For SiGeO4 (P-6m2), which pressure gives a volume per atom of 18.6 Å³ within 0.1 Å³? Calculations with PET-OMAD-S in UPET answer this. Results can be obtained only for 0, 2, 4 and 8 GPa.

At 0 GPa, the first calculation gives 18.9 Å³. The last result was too high. The next step follows because pressure lowers the volume per atom. It is 4 GPa, which gives 18.4 Å³. By a straight line through the last two results, the target lies at about 2.4 GPa. Closest setting: 2 GPa. It gives 18.6 Å³. The result is close enough to 18.6 Å³. The search ends here, after three runs.

The table gives every run described above, in order of execution.

```
pressure (GPa),volume per atom (Å³)
0,18.9
4,18.4
2,18.6
```